## Crystals that contain vanadium: looking for a chosen volume per atom

The question now is which of 14 crystals that contain vanadium has a volume per atom of 9.81 Å³, to within 0.20 Å³. I calculate the volume per atom with vdW-DF3-opt2 in Quantum ESPRESSO, one candidate at a time.

For every candidate the mean atomic mass is known in advance, as the following table shows.

```json
[
  {"candidate": "VB", "structure": "Cmcm", "mean atomic mass (u)": 31},
  {"candidate": "TaV", "structure": "P4/nmm", "mean atomic mass (u)": 116},
  {"candidate": "VPt2", "structure": "Immm", "mean atomic mass (u)": 147},
  {"candidate": "V3Cr", "structure": "Fm-3m", "mean atomic mass (u)": 51},
  {"candidate": "VCr", "structure": "CsCl type", "mean atomic mass (u)": 51},
  {"candidate": "VCr3", "structure": "Fm-3m", "mean atomic mass (u)": 52},
  {"candidate": "VGa", "structure": "Cmcm", "mean atomic mass (u)": 60},
  {"candidate": "VPdPt", "structure": "Pmmn", "mean atomic mass (u)": 117},
  {"candidate": "VPd2", "structure": "Immm", "mean atomic mass (u)": 88},
  {"candidate": "TaV", "structure": "P4/mmm", "mean atomic mass (u)": 116},
  {"candidate": "V3B2", "structure": "P4/mbm", "mean atomic mass (u)": 35},
  {"candidate": "V3MoSi2", "structure": "Fmm2", "mean atomic mass (u)": 51},
  {"candidate": "TaV", "structure": "CsCl type", "mean atomic mass (u)": 116},
  {"candidate": "VPdPt", "structure": "Pmmm", "mean atomic mass (u)": 117}
]
```

Within crystals that contain vanadium, earlier results point to a trend: the mean atomic mass and the volume per atom mostly increase together. I choose the next candidate with this in mind.

The first candidate is VGa. It gives 13.90 Å³.

That is too high, so I turn to a crystal with a lower mean atomic mass: VB, at 31 u. It gives 8.97 Å³.

A linear estimate from the last two runs gives a mean atomic mass of about 36 u. The closest candidate still available is V3B2, at 35 u, and it comes out at 9.73 Å³.

This is close enough to the target of 9.81 Å³, so I stop here with this crystal after three runs.